Among 11 crystals of space group R3m that contain phosphorus, which reaches an elastic constant C13 of 33.3 GPa to within 3.0 GPa? Calculations with the unnamed code at the r2SCAN level, one crystal at a time, decide it. From earlier calculations, the candidates have the following mean nearest-neighbour distances:

| candidate | mean nearest-neighbour distance (Å) |
|---|---|
| ZnAlPSe | 2.37 |
| Al2PN | 2.03 |
| Ti2GaNi2P | 2.37 |
| GaIn3As2P2 | 2.51 |
| AlIn3Sb3P | 2.60 |
| GaInSbP | 2.53 |
| InBSbP | 2.20 |
| GaInP2 | 2.41 |
| In3BAs2P2 | 2.37 |
| GaBP2 | 2.08 |
| Ti2InNi2P | 2.36 |

Following earlier results for crystals of space group R3m that contain phosphorus, in which a larger mean nearest-neighbour distance mostly came with a lower elastic constant C13, the choice is made accordingly.

We start with AlIn3Sb3P, which gives 27.7 GPa.

Below the target, hence GaInSbP next, whose mean nearest-neighbour distance of 2.53 Å is smaller. Result: 29.5 GPa.

Since the value is too low, we pick GaIn3As2P2 with its smaller mean nearest-neighbour distance (2.51 Å) and obtain 35.3 GPa.

The result is within tolerance, so this is the crystal sought, and the search ends after three runs.